The question here is at which biaxial strain in the (110) plane the mean nearest-neighbour distance of Ce2SiSnO8 (I-4m2) reaches 1.8991 Å, within 0.0008 Å. We answer it with calculations using SevenNet-0 in SevenNet 0.13.0. Calculations are available only at the following settings: -2, -1, 0, +1 and +2 %.

The search begins with a run at 0 %. The result is 1.8922 Å.

Given that the value is too low and that stretching a crystal usually moves its atoms apart, the appropriate next setting is +2 %. It yields 1.8985 Å.

This meets the target within the tolerance. In total the search took two runs.